## Among crystals that contain oxygen, a crystal with the wanted density

The density of 16 crystals that contain oxygen is calculated one by one with PBE+D3(BJ) in the unnamed code until one comes within 0.3 g/cm³ of 6.2 g/cm³. The following table lists the candidates and their mean atomic masses, which are already known.

```
candidate    structure  mean atomic mass (u)
Zn2H10C8O11         P1                    13
PbHNO4              P1                    41
H4C2O           P2_1/c                     6
HfO2            P2_1/m                    70
WSO                R3m                    77
Al2Te2O          P-3m1                    65
Li2O             P-3m1                    10
SiO2            rutile                    20
Ag2O             Pn-3m                    77
KSrHfNbO6        F-43m                    49
HfO2            Pca2_1                    70
TiO2              Pbca                    27
LiPb4O8            P-4                    74
HfO2         CdI2 type                    70
CrO2             P-6m2                    28
TiO2            rutile                    27
```

The search is guided by earlier results for crystals that contain oxygen, in which those with a higher mean atomic mass mostly also have a higher density.

The first candidate is TiO2 (Pbca), and its density comes out as 4.1 g/cm³. This is below the target, and KSrHfNbO6 is chosen next for its higher mean atomic mass of 49 u. It yields 6.1 g/cm³. The search ends here, as this crystal is the one that was looked for.